Which thickness of a film with (110) faces puts the ionisation energy of BP (zinc blende) where we want it

The question is at which thickness of a film with (110) faces the ionisation energy of BP (zinc blende) reaches 6.02 eV, within 0.02 eV. I answered it with HSE06 calculations in VASP. Before these calculations, the structures had been relaxed with a different method, PBEsol. Only the following settings are available for the runs: 6.4, 11.2, 16 and 20.8 Å.

A first calculation at 20.8 Å comes out at 5.92 eV.

The first run already used the setting at the end of the range, and the value came out too low. That leaves only the settings on one side to try, so the next run was 11.2 Å. It gave 6.02 eV. That is within the tolerance, so the search stops here.